### Finding a target ionisation energy among films that contain chlorine

The task is to find, among 11 films that contain chlorine, a crystal with an ionisation energy of 5.836 eV, within 0.100 eV. Candidates are calculated one after another with PBE0@PBE in GPAW 26.7.0. The geometries entering these calculations come from an earlier relaxation with PBEsol. For each candidate, the band gap has already been calculated. These values are collected in the following table.

| candidate | crystal structure | film | band gap (eV) |
|---|---|---|---|
| Na2BrCl(110) | P4/mmm | 8.7 Å | 6.62 |
| LiAgCl2(001) | – | 11 Å, Li at the surface | 4.28 |
| K2PtCl6(110) | Fm-3m | 10.3 Å | 3.98 |
| BaPbH2Cl2(100) | – | 9 Å, Pb at the surface | 3.63 |
| ZnCl2(100) | Pna2_1 | 6.4 Å | 6.70 |
| BaCl2(010) | Pnma | 9.3 Å | 7.06 |
| Rb2K3Cl5(010) | C2/m | 8.0 Å | 6.17 |
| Mg2PCl(11-20) | P-6m2 | 11.2 Å | 3.07 |
| RbBa2PCl2(11-20) | P-6m2 | 8.9 Å | 2.20 |
| BaSrH2Cl2(100) | – | 9 Å, Sr at the surface | 5.89 |
| AgCl(001) | rock salt | 16.3 Å | 3.22 |

Since earlier results for films that contain chlorine show that a larger band gap mostly comes with a higher ionisation energy, the candidates are chosen with this in mind. For AgCl(001), taken first, the result is 6.880 eV. Since the value lies above the target, RbBa2PCl2(11-20) follows, with its smaller band gap of 2.20 eV. It yields 3.501 eV. The last two results indicate, by a linear estimate, a band gap of roughly 2.90 eV. Among those left, Mg2PCl(11-20) with 3.07 eV is nearest, and its result is 5.841 eV. With this value the target of 5.836 eV is met within the tolerance, and this crystal is taken as the one sought.